The aim is to find, among 14 crystals of space group P3m1 that contain tellurium, a crystal whose density is 5.966 g/cm³ to within 0.200 g/cm³. Each candidate is calculated in turn with LDA using CP2K 2026.2.

The mean atomic mass is already known for every candidate and is listed below.

```
candidate	mean atomic mass (u)
ZrSnTe2S2	88.21
HgGeSb2Te5	128.30
Mg3TeSe2	59.74
Mn5HgTe4Se2	95.30
Zn6TeSeS4	60.59
ZnCd3Te4	114.13
Ga4Te2SeS	80.64
Cd2HgTe2Se	126.60
Hg6TeSeS4	128.20
HgCdTe2	142.05
Mg2Zn2TeS3	50.39
BiSb5Te5Se	127.90
Ga6In2TeSe7	83.02
Hg6Te5Se	160.04
```

Among crystals of space group P3m1 that contain tellurium, earlier results indicate that a higher mean atomic mass usually goes with a higher density. That trend is used to guide the search. First up is HgGeSb2Te5, with a result of 7.381 g/cm³. Being too high, this calls for a candidate with a mean atomic mass that is lower. Mn5HgTe4Se2, at 95.30 u, gives 5.566 g/cm³. A straight line through the last two results puts the target at a mean atomic mass of about 102.57 u. Of the remaining candidates, ZnCd3Te4 comes closest at 114.13 u, and it gives 5.927 g/cm³. That matches the target of 5.966 g/cm³, and the search ends after three runs.